Goal of this workflow: a volume per atom of 10.05 Å³ (within 0.03 Å³) for Sc2AlGaO6 (P-6m2), reached by adjusting the pressure. Each run is an LDA calculation in VASP 6.6.1. Only the following settings are available for runs: 0, 4, 8, 12 and 16 GPa.

To begin, we calculate at 0 GPa. The result is 10.40 Å³. So far the value is too high, and pressure lowers the volume per atom. That points to 4 GPa as the next setting, and it gives 10.22 Å³. The last two results, joined by a straight line, point to about 7.8 GPa. Running at the nearest available setting, 8 GPa, gives 10.05 Å³. The result falls within the tolerance, which completes the search.